For Ba2CuTe3 (P-6), the pressure is varied until the density comes within 0.08 g/cm³ of 4.28 g/cm³, with each setting calculated in Quantum ESPRESSO at the PBEsol level. No setting other than 0, 2, 4, 6 and 8 GPa can be used in a run.

At 8 GPa, a value of 5.91 g/cm³ is obtained in the first run.

The next setting is 6 GPa, since the value so far is too high and pressure raises the density. The run with 6 GPa returns 5.68 g/cm³.

The value moved toward the target without reaching it. The setting is therefore advanced further, to 4 GPa, where 4.92 g/cm³ is obtained.

A straight line through the last two runs reaches the target at about 2.3 GPa. The nearest available setting, 2 GPa, is used next and gives 4.62 g/cm³.

A linear estimate places the target at about -0.3 GPa. Since 0 GPa is the nearest setting available, the next run is made there, with a result of 4.26 g/cm³.

This is within the tolerance around the target of 4.28 g/cm³, and the search is ended after five runs.

A complete record of the runs is given in the following table, ordered as they were performed.

| pressure (GPa) | density (g/cm³) |
|---|---|
| 8 | 5.91 |
| 6 | 5.68 |
| 4 | 4.92 |
| 2 | 4.62 |
| 0 | 4.26 |